Using GPAW with SCAN, candidates from 10 crystals of space group P4/mmm are calculated one by one until one has a Fermi velocity of 12.75 ×10⁵ m/s within 0.40 ×10⁵ m/s. Structures used here were relaxed beforehand with PBEsol.

The table below lists the mean atomic mass of each candidate, which is already known.

```
candidate,mean atomic mass (u)
CoPt,127.01
TiGa,58.80
ZrTaC2,74.05
AgAu,152.42
FePd,81.13
AlIrMo2,102.78
TeSe,103.29
TiCu,55.71
CoSi,43.51
ZrVC2,41.55
```

Earlier results for crystals of space group P4/mmm show that those with a higher mean atomic mass mostly have a higher Fermi velocity. This guides the choice.

1. With TiGa as the starting point, the result is 4.94 ×10⁵ m/s.
2. That is too low, so a crystal with a higher mean atomic mass is next: CoPt, whose mean atomic mass is 127.01 u. It gives 4.69 ×10⁵ m/s.
3. Against expectation, CoPt lands further from the target. Clearly mean atomic mass alone does not decide, and the search continues. Since the result falls short of the target, AgAu follows, with a higher mean atomic mass of 152.42 u, and yields 12.56 ×10⁵ m/s.

This crystal is the one sought, matching 12.75 ×10⁵ m/s. The search ends after three runs.